At which pressure does the volume per atom of MgB2 (P6/mmm) come to 9.601 Å³, to within 0.030 Å³? We answer this question with PBE calculations in CP2K 2026.2. The search is restricted to the settings at which runs can be performed, namely 0, 3, 6 and 9 GPa.

Starting at 0 GPa, we obtain 9.789 Å³. As the value found so far is too high and pressure lowers the volume per atom, the search continues with 3 GPa. The result at this setting is 9.586 Å³. This agrees with the target within the tolerance, and the search concludes.